The question is which of 14 crystals that contain zirconium has a formation energy of -0.656 eV/atom, within 0.100 eV/atom. It is answered by calculating the formation energy of the candidates one by one, with r2SCAN in VASP.

The following table lists the mean atomic mass of each candidate, which is already known.

\begin{tabular}{lr}
\hline
candidate & mean atomic mass (u) \\
\hline
ZrHfTi2Mo2N6 (Pm) & 53 \\
ZrMo2N3 (Cmc2\_1) & 54 \\
ZrPtSn2S8 (C2/m) & 65 \\
ZrO2 (P3\_121) & 41 \\
ZrSnS4 (Pc) & 56 \\
KZr2BiO6 (Fm-3m) & 53 \\
Sr3Sc2ZrO9 (P-3m1) & 39 \\
ZrTaCo4Si4 (Cmmm) & 62 \\
ZrTiGe (R3m) & 71 \\
Ca2ZrTiO6 (P4/mmm) & 32 \\
ZrWN2 (Pmma) & 76 \\
ZrSi3O8 (Fmm2) & 25 \\
ZrTiRe4 (P6\_3mc) & 147 \\
Zr3Mo2Si3 (P6\_3/mcm) & 69 \\
\hline
\end{tabular}

In earlier results for crystals that contain zirconium, crystals with a higher mean atomic mass mostly showed a higher formation energy. Candidates are therefore picked with this trend in mind.

The calculation is first made for ZrMo2N3, giving -0.899 eV/atom.

This result is too low, so a crystal with a higher mean atomic mass is chosen next: ZrTaCo4Si4, whose mean atomic mass is 62 u. It gives -0.599 eV/atom.

With -0.599 eV/atom, the result for ZrTaCo4Si4 lies within the tolerance, so the search is finished.